Our target is a mean nearest-neighbour distance of 2.2578 Å for Sc3In2N5 (R-3m), with a tolerance of 0.0009 Å. The setting we vary is the strain along [0001] under uniaxial stress, and each run uses PBEsol in VASP. Only the settings -2, -1, 0, +1 and +2 % can be used for runs.

At −2 %, the first calculation gives 2.2538 Å. The next run uses 0 %. It was chosen because the value so far is too low and because stretching a crystal usually moves its atoms apart. The result is 2.2620 Å. From a straight line through the last two points, the target should lie near −1.0 %. The nearest setting we can use is −1 %, and it gives 2.2578 Å. The result is within the tolerance, which ends the search.

For reference, all of the runs are collected here in the order they were carried out.

| strain (%) | mean nearest-neighbour distance (Å) |
|---|---|
| −2 | 2.2538 |
| 0 | 2.2620 |
| −1 | 2.2578 |